Setting the biaxial strain in the (010) plane to get the target density for GeSnTe4 (Cmc2_1)

To see where the density of GeSnTe4 (Cmc2_1) comes to 6.23 g/cm³ within 0.01 g/cm³, I varied the biaxial strain in the (010) plane and calculated each case with rev-vdW-DF2 in VASP. I can't choose the setting freely. The runs can be done at -0.75, 0, +0.75 and +1.5 % and at no other values.

At 0 %, the first result was 6.26 g/cm³.

The value so far was too high. Since stretching a crystal usually lowers its density, I knew which side to go to, and the next run at +0.75 % gave 6.23 g/cm³.

Close enough to the target, so I stopped here.